We want the biaxial strain in the (10-10) plane at which AlN (wurtzite) has a minimum direct gap of 4.220 eV. A tolerance of 0.010 eV is allowed. The runs use PBEsol in VASP 6.6.1. The available settings are -1.6, -0.8, 0, +0.8 and +1.6 %. No other values can be run.

The search begins at +1.6 %, where the value is 3.981 eV. As the first run was made at an end of the range and fell short, there is just one direction left to explore. Trying +0.8 % gives 4.050 eV. From the last two runs, a linear estimate gives about -1.17 %. The closest setting we can use is -0.8 %. This gives 4.167 eV. A straight line through the last two runs reaches the target at about -1.52 %. The nearest available setting is -1.6 %. It gives 4.215 eV. That is close enough to 4.220 eV. We stop here.

All runs so far are collected in the table below, in order.

| strain (%) | minimum direct gap (eV) |
|---|---|
| 1.6 | 3.981 |
| 0.8 | 4.050 |
| -0.8 | 4.167 |
| -1.6 | 4.215 |